**Searching crystals of space group P3m1 for a target Debye temperature**

The Debye temperature of 11 crystals of space group P3m1 is not yet known. One with 274.61 K, within 20.00 K, is wanted. They are calculated one at a time with PET-MAD-S 1.6 in UPET 0.3.1.

The table below gives the mean nearest-neighbour distance of each candidate, taken from earlier calculations.

| candidate | mean nearest-neighbour distance (Å) |
|---|---|
| CsRb2KZr2F12 | 2.213 |
| Al2GaAs3 | 2.456 |
| ScGa5N6 | 1.960 |
| Si9GePb2C12 | 1.933 |
| CaAlAs | 2.695 |
| Al2GaSbAs2 | 2.493 |
| ZrHfNbN3 | 2.238 |
| Nb2Mo2CN3 | 2.178 |
| SiGeSn2 | 2.583 |
| Cd3HgTe2SeS | 2.671 |
| BaCd2TeC | 2.611 |

Earlier results on crystals of space group P3m1 give a trend. Where the mean nearest-neighbour distance is larger, the Debye temperature is mostly lower. The choice of candidate follows it.

The first candidate is Al2GaSbAs2. Its Debye temperature comes out at 319.89 K.

The result is above the target, so a crystal with a larger mean nearest-neighbour distance comes next. This is SiGeSn2, with 2.583 Å. Its result is 261.32 K.

This is the crystal sought. The search took two runs.